Search among crystals that contain aluminium for a crystal with a given minimum direct gap

Among 11 crystals that contain aluminium, a crystal with a minimum direct gap of 1.904 eV, within 0.100 eV, was sought. Candidates were calculated one after another using PBE in GPAW.

Earlier calculations had already given mean nearest-neighbour distance for every candidate. These values are listed below.

| candidate | mean nearest-neighbour distance (Å) |
|---|---|
| Al3BAs4 (P-4m2) | 2.367 |
| Al2InN3 (Cmc2_1) | 1.953 |
| HfAl2GeO6 (P4/mmm) | 1.985 |
| YAl2N3 (Cm) | 1.960 |
| TaMnAlRh (F-43m) | 2.643 |
| Al2Tl2SO3 (R-3m) | 2.220 |
| AlInCu2Se4 (P-3m1) | 2.377 |
| AlGa2SbAs2 (I-4m2) | 2.536 |
| KAlF4 (I-4m2) | 1.900 |
| Al2GaN3 (P3m1) | 1.918 |
| AlIn4AsP4 (Cm) | 2.509 |

Candidates were picked using a trend seen in earlier results for crystals that contain aluminium, where those with a larger mean nearest-neighbour distance mostly showed a smaller minimum direct gap.

The search began with KAlF4, whose minimum direct gap came out as 6.428 eV. Since the last result exceeded the target, AlGa2SbAs2 was tried next, as its mean nearest-neighbour distance of 2.536 Å was larger. It gave 0.174 eV. A straight line through the last two results gave about 2.360 Å for the mean nearest-neighbour distance at the target. The candidate left closest to this was Al3BAs4, at 2.367 Å, and it gave 0.876 eV. Being too low, the value called for a crystal with a smaller mean nearest-neighbour distance. Al2Tl2SO3, at 2.220 Å, was chosen and gave 1.885 eV. With a result within the tolerance around the target of 1.904 eV, this crystal was taken as the match after four runs.